Which of these 11 crystals that contain cobalt has a maximum zone-centre phonon frequency without LO shift of 694 cm⁻¹, within 10 cm⁻¹? We find out by calculating maximum zone-centre phonon frequency without LO shift for one candidate after another with PET-OMat-S in UPET 0.3.1. What we do know up front is the mean atomic mass of every candidate:

| candidate | mean atomic mass (u) |
|---|---|
| CeFeCoGe2 (I-4m2) | 80.0 |
| Al3In3Co2Ag2 (Pm) | 75.9 |
| FeCoNi2 (P4mm) | 58.0 |
| Co3Pd3Sb2 (P4mm) | 92.4 |
| Zr2CoNi2RuSi4 (C222) | 57.2 |
| Co2PCl (P-4m2) | 46.1 |
| CoW2 (fluorite) | 142.2 |
| FeCoB2 (Amm2) | 34.1 |
| Fe3Co8Pd (P2/m) | 62.1 |
| InTlCo2Cu2 (P-6m2) | 94.0 |
| TiCo2Si2 (I4/mmm) | 44.4 |

For crystals that contain cobalt, a higher mean atomic mass has mostly gone with a lower maximum zone-centre phonon frequency without LO shift in earlier results, so that's a useful guide here.

1. First up is Co2PCl: 382 cm⁻¹.
2. This is too low. A crystal with a lower mean atomic mass is next. This is FeCoB2, with a mean atomic mass of 34.1 u. It gives 697 cm⁻¹.

That's within the tolerance of the target, so we have found our crystal.